### Selecting by ionisation energy among films with (11-20) faces

The task is to identify, from 10 films with (11-20) faces, a crystal whose ionisation energy equals 4.671 eV within 0.030 eV. I proceed candidate by candidate, calculating the ionisation energy with PBEsol in GPAW 26.7.0.

The table below gives the band gap for each candidate, as obtained in earlier calculations.

| candidate | crystal structure | film | band gap (eV) |
|---|---|---|---|
| AlBP2(11-20) | P3m1 | 3.5 Å | 1.126 |
| Tl3IBr2(11-20) | P-6m2 | 4.5 Å | 2.574 |
| SiGe5C2(11-20) | P3m1 | 9.0 Å | 0.173 |
| CuCl(11-20) | wurtzite | 3.7 Å | 1.655 |
| Tl3AsSe3(11-20) | R3m | 9.7 Å | 1.026 |
| Ge3Sn(11-20) | R3m | 8.3 Å, H-capped | 0.728 |
| SiC(11-20) | wurtzite | 10.8 Å, H-capped | 2.626 |
| SiGe2Sn(11-20) | R3m | 8.2 Å, H-capped | 1.000 |
| SrAl2GaAs(11-20) | P3m1 | 4.2 Å | 0.625 |
| In2CS(11-20) | R3m | 7.6 Å | 0.594 |

For films with (11-20) faces, previous results indicate that the ionisation energy is mostly higher when the band gap is larger. This tells me which candidate to take next. The first candidate is Ge3Sn(11-20), with an ionisation energy of 4.451 eV. Since the value falls short of the target, the next candidate should have a larger band gap. I chose AlBP2(11-20) (1.126 eV) and obtained 5.580 eV. This is too high, so I turned to a crystal with a smaller band gap: SiGe2Sn(11-20), whose band gap is 1.000 eV. It gives 4.521 eV. Too low. The next choice is therefore Tl3AsSe3(11-20), with a larger band gap of 1.026 eV. Its result is 4.659 eV. I stop here, since this crystal meets the target of 4.671 eV.